## Crystals that contain aluminium selected by minimum direct gap

Calculations with HSE06@PBE in GPAW, carried out for one candidate at a time, are used to find which of 11 crystals that contain aluminium has a minimum direct gap of 4.67 eV within 0.20 eV. The geometries used here come from an earlier relaxation with PBEsol. The following table gives the known mean atomic mass of every candidate.

```
candidate        mean atomic mass (u)
AlInS3 (R-3c)                    47.6
Al4N3F3 (C2)                     20.7
Al2SbP (P3m1)                    51.7
LuAl2GaO6 (R3)                   39.5
Al3Sb2P (Imm2)                   59.2
Al4GaSb5 (Imm2)                  78.6
AlBAsN (R3m)                     31.7
Al3InSn2O8 (Cm)                  40.1
RbAlH8N4 (P4/n)                  12.6
AlN (rock salt)                  20.5
YAlS3 (Imma)                     42.4
```

In earlier work on crystals that contain aluminium, crystals with a higher mean atomic mass were mostly found to have a smaller minimum direct gap. The search uses this tendency to select candidates.

The search begins with AlN, whose minimum direct gap comes out as 7.12 eV. The value lies above the target. The search therefore moves to YAlS3, with a higher mean atomic mass of 42.4 u, and obtains 2.19 eV. A straight line through the last two results places the target at a mean atomic mass of about 31.4 u. Of the remaining candidates, AlBAsN comes closest (31.7 u) and gives 1.40 eV. The result for AlBAsN moved away from the target, contrary to the rule of thumb, so the mean atomic mass does not determine the outcome alone. The search continues. Since the result is too low, Al4N3F3 is chosen next for its lower mean atomic mass (20.7 u). Its calculation yields 4.70 eV. This crystal is therefore the one sought, and the search ends.